Problem: which of 10 crystals of space group Cmcm has a mean nearest-neighbour distance of 2.143 Å, within 0.030 Å? We calculate the mean nearest-neighbour distance one candidate at a time, with PBEsol in VASP.

The following table lists the mean atomic mass of each candidate, which is known beforehand.

| candidate | mean atomic mass (u) |
|---|---|
| TiMoB3 | 35.25 |
| Hf2NbN3 | 81.98 |
| Ti3Co2Si3 | 43.22 |
| TiGe | 60.25 |
| HfTiCu2Ge2 | 83.12 |
| Al6Cu2Ru | 43.34 |
| CaRhO3 | 38.20 |
| CePt | 167.60 |
| SrIn2Pt | 128.09 |
| AlCu2 | 51.36 |

Earlier results for crystals of space group Cmcm show a trend. Those with a higher mean atomic mass mostly have a larger mean nearest-neighbour distance. We use this to guide the choice.

1. We start with SrIn2Pt. The calculation gives 2.847 Å.
2. That value is too high. A lower mean atomic mass should help, so we try TiMoB3 (35.25 u). The result is 1.996 Å.
3. A linear estimate from the last two results suggests a mean atomic mass of about 51.29 u. Among those left, AlCu2 is nearest, at 51.36 u. Its result is 2.530 Å.
4. The linear estimate gives a mean atomic mass of 39.68 u. The best match left is CaRhO3, at 38.20 u. The calculation gives 2.050 Å.
5. A straight line through the last two results puts the target at a mean atomic mass of about 40.75 u. Of the remaining crystals, Ti3Co2Si3 comes nearest, with 43.22 u. It gives 2.345 Å.

Step one is to fix the range. By the search rule and the results so far, the mean atomic mass of the wanted crystal lies between 38.20 u and 43.22 u. Step two is to compare the untried candidates with this range. No candidate falls within it. The closest result stays with CaRhO3, at 2.050 Å.